**Target mean nearest-neighbour distance of Ni2PtRuSi4 (Pm) and the corresponding biaxial strain in the (001) plane**

A mean nearest-neighbour distance of 2.355 Å, within 0.001 Å, was sought for Ni2PtRuSi4 (Pm) by varying the biaxial strain in the (001) plane. All runs were performed with PBE in CP2K 2026.2. Runs are restricted to the settings -0.8, 0, +0.8 and +1.6 %.

The first run, at 0 %, gave 2.359 Å.
Because stretching a crystal usually moves its atoms apart, a value that is too high indicates on which side the next setting should lie. Accordingly, -0.8 % was tried, with a result of 2.355 Å.
The value agrees with the target of 2.355 Å within the tolerance, and the search was therefore stopped after two runs.